Goal: an estimated Vickers hardness of 8.7 GPa, within 0.2 GPa, among 11 crystals that contain aluminium. Candidates are run singly with SevenNet-l3i5 in SevenNet 0.13.0.

For each candidate, the mean nearest-neighbour distance is available from earlier calculations. The values are as follows.

```
candidate           mean nearest-neighbour distance (Å)
Al2In2Sb3As (Pmm2)                                2.667
AlB2SbP2 (P3m1)                                   2.116
AlGa2In2Sb5 (P1)                                  2.727
AlGa4SbAsP3 (Cm)                                  2.421
Al2Ga3InN6 (P31m)                                 1.948
Al3SbAs2 (P3m1)                                   2.534
Al3InAs3P (Amm2)                                  2.460
Al3BSb3As (R3m)                                   2.488
Al2GaBAs4 (Cm)                                    2.293
AlGa4SbAs3P (Cm)                                  2.468
Al5GaSb5As (Pm)                                   2.634
```

Earlier results for crystals that contain aluminium mostly pair a larger mean nearest-neighbour distance with a lower estimated Vickers hardness. The next candidate is chosen on that basis. Candidate one, AlGa2In2Sb5, yields 2.4 GPa. Al2GaBAs4 follows, chosen for its smaller mean nearest-neighbour distance of 2.293 Å. Result: 4.6 GPa. To raise the value, Al2Ga3InN6 (mean nearest-neighbour distance 1.948 Å, so smaller) is tried: 13.5 GPa. A straight line through the last two results puts the target at a mean nearest-neighbour distance of about 2.134 Å. Closest among those left is AlB2SbP2 (2.116 Å), which gives 8.6 GPa. With this result inside the tolerance, this crystal is the answer. The search ends.